Exercise: screening crystals of space group P4/mmm by maximum zone-centre phonon frequency without LO shift

Problem: among 15 crystals of space group P4/mmm, find one with a maximum zone-centre phonon frequency without LO shift within 30.00 cm⁻¹ of 337.92 cm⁻¹. Method: PBE, in VASP 6.6.1, calculating one candidate after another. For each candidate, the mean atomic mass is known in advance. It is listed here.

```
candidate  mean atomic mass (u)
Mg2AgPd                   65.72
HgPd                     153.50
BaCaHf2O6                 63.04
CoPdSi2                   55.38
LiMg6InO8                 24.72
NaCuI2                    85.08
GaAuTeSe                 118.32
ZrHfGe2                  103.74
CsKAu2                   141.49
ZrHfSn2O6                 60.31
LuBi2ClO4                 86.55
TiPbSeO2                  73.21
HfAl2SnO6                 44.72
Co2SiGe                   54.65
CaCdF4                    38.08
```

For crystals of space group P4/mmm, earlier results suggest that the maximum zone-centre phonon frequency without LO shift tends to be lower when the mean atomic mass is higher. We let this guide the search.

1. The first candidate is NaCuI2, and its maximum zone-centre phonon frequency without LO shift comes out as 178.71 cm⁻¹.
2. This is too low, so we turn to a crystal with a lower mean atomic mass: ZrHfSn2O6, with 60.31 u. It gives 743.67 cm⁻¹.
3. The linear estimate from the last two results is a mean atomic mass of about 78.10 u. We take TiPbSeO2, whose mean atomic mass of 73.21 u is nearest, and obtain 355.93 cm⁻¹.

We have found the crystal we were looking for, which ends the search.